## Searching over the biaxial strain in the (010) plane to reach a target in-plane stress for TiSiO4 (Cmmm)

In this example we wanted to know at which biaxial strain in the (010) plane the in-plane stress of TiSiO4 (Cmmm) reached -6.1 GPa, within 1.0 GPa. We answered this with rigid-ion Morse calculations in LAMMPS. We restricted ourselves to -1.6, -0.8, +0.8 and +1.6 %, because no calculations could be carried out at any other setting.

As a starting point we chose +1.6 %. The result was 9.7 GPa. We were too high at this stage. Since more stretching needs more tensile stress, we moved to -0.8 %, on the side that should correct this. That run gave -5.5 GPa. This result was within the tolerance. At -0.8 %, the value was -5.5 GPa, close enough to -6.1 GPa, after two runs.